## Sheets that contain germanium: identification of a crystal with a target electron affinity

This section searches 13 sheets that contain germanium for an electron affinity of 5.412 eV, within 0.070 eV. Calculations are done individually with Quantum ESPRESSO, using PBE+D3(BJ).

Values of band gap for each candidate, from earlier calculations, are listed below.

| candidate | form | band gap (eV) |
|---|---|---|
| GeS2 | 2 layers | 1.266 |
| CdGeI4 | 3 layers | 1.864 |
| GeP | 3 layers | 0.554 |
| GeSn3Se8 | single layer | 0.418 |
| GeSn3S8 | 2 layers | 1.135 |
| GeAsSe | 2 layers | 1.642 |
| Ge2CO2 | 5 layers | 1.520 |
| GeSnSe4 | 2 layers | 0.000 |
| SiGeP2 | single layer | 1.591 |
| CdGeCl6 | single layer | 2.587 |
| GeSnS4 | single layer | 0.981 |
| GaGeTe | 2 layers | 0.532 |
| CdGeI6 | single layer | 0.352 |

For sheets that contain germanium, earlier results indicate that a larger band gap mostly goes with a smaller electron affinity. The next candidate is chosen on this basis.

1. The search starts with CdGeCl6, which gives 5.128 eV.
2. Below target. Next is GeAsSe, with a smaller band gap (1.642 eV). Result: 3.925 eV.
3. For GeAsSe, the value shifted in the wrong direction. The band gap therefore does not determine the result alone, and further candidates are needed. Since the value is below the target, CdGeI6 is chosen next for its smaller band gap of 0.352 eV. It yields 5.699 eV.
4. A linear estimate from the last two results gives a band gap of roughly 0.561 eV. The closest remaining candidate is GeP (0.554 eV), with a result of 4.246 eV.
5. A straight line through the last two results puts the target at a band gap of about 0.392 eV. Of the remaining candidates, GeSn3Se8 comes nearest (0.418 eV), and it gives 5.422 eV.

With this result the target of 5.412 eV is met. This is the crystal sought.